Target: a formation energy of -0.813 eV/atom, within 0.100 eV/atom, among 17 crystals of space group Pmm2. Candidates are calculated sequentially with LDA in GPAW.

For all candidates, the mean atomic mass is available in advance:

```
candidate     mean atomic mass (u)
Zr2TiSiO8                     32.2
Cu3Ag3Pb2                    116.1
Zr2Pt2SiGe3                  102.3
Ge3SnPb4                     145.7
Co2NiRh                       69.9
ZrTiW2Si4                     77.4
Be2Cd2SeS3                    52.2
NbAgIrMo                     122.2
GaInAsP                       72.6
Ge7Sn                         78.4
In4AsP3                       78.4
Zr3SiO8                       35.8
MgZn2CdO4                     41.4
In2Cu3Ag3                     93.0
Zn2Hg2Te2SeS                 112.3
SrPbPI                       113.2
HfTa2NbSi4                    93.2
```

Among crystals of space group Pmm2, a higher mean atomic mass has mostly gone with a higher formation energy in earlier results. The search uses this to decide which candidate to try.

First, Ge3SnPb4 is calculated, giving 0.225 eV/atom.

Too high. The next choice is SrPbPI, whose mean atomic mass of 113.2 u is lower, and it yields -0.680 eV/atom.

A straight line through the last two results puts the target at a mean atomic mass of about 108.4 u. Of the remaining candidates, Zn2Hg2Te2SeS comes closest (112.3 u), and it gives -0.356 eV/atom.

This goes against expectation: Zn2Hg2Te2SeS brings the value further from the target, so factors other than the mean atomic mass play a part. The search proceeds. Since the value is too high, HfTa2NbSi4 is tried next because of its lower mean atomic mass of 93.2 u. Its result is -0.381 eV/atom.

As the value exceeds the target, a crystal with a lower mean atomic mass is chosen next. This is Ge7Sn, at 78.4 u, and the result is 0.034 eV/atom.

Against the rule of thumb, Ge7Sn takes the value further from the target. Clearly the mean atomic mass is not all that matters, and the search goes on. Since the value is too high, Be2Cd2SeS3 is tried next because of its lower mean atomic mass of 52.2 u. Its result is -0.794 eV/atom.

The value is close enough to -0.813 eV/atom, so this is the crystal required.